Target: strain normal to the plane of Fe5Ni (R-3m) equal to 2.2 % (tolerance 0.2 %). Varied: biaxial strain in the (11-20) plane. Method: PBE, the unnamed code. The data set contains runs at -1.6, -0.8, +0.8 and +1.6 % and at no other settings.

Run 1: -0.8 %, result 1.2 %. Value so far: too low. Physically, a crystal that is stretched in a plane usually gets thinner across it. The search therefore moves to -1.6 %, with the result 2.3 %.

This value meets the target within the tolerance, and the search is finished after two runs. Interpolation between runs places exactly 2.2 % at about -1.527 %.